For Al2SbP (R3m), the biaxial strain in the (0001) plane that gives a minimum direct gap of 1.184 eV, within 0.008 eV, is sought here with HSE06 in VASP 6.6.1. All calculations start from structures relaxed with PBEsol. Calculations can be carried out only at the following settings: -1.6, -0.8, 0, +0.8 and +1.6 %.

The search starts at 0 %, which gives 1.112 eV. To find the direction, a second run is made at −1.6 %, because the first value is too low. The result is 1.179 eV. That result lies within the tolerance, so the search stops here after two runs.